We look for the pressure that brings the phonon-limited resistivity at 300 K of Pt (fcc) to 6.37 μΩ cm, allowing a tolerance of 0.20 μΩ cm. The calculations use PBEsol in the unnamed code. Since calculations could be done at 0, 5, 10 and 20 GPa only, the question must be answered among these values.

We begin at 0 GPa and obtain 8.25 μΩ cm. Too high at the outermost setting: the remaining candidates all lie on one side. Moving to 10 GPa, we obtain 6.88 μΩ cm. The step helped but was too small, so we continue to 20 GPa and find 5.94 μΩ cm. Neither 10 GPa nor 20 GPa gives a result within the tolerance, although 6.37 μΩ cm lies between their results and the two are adjacent settings. The best we can report is 20 GPa, with 5.94 μΩ cm. A linear estimate places the target near 15.4 GPa.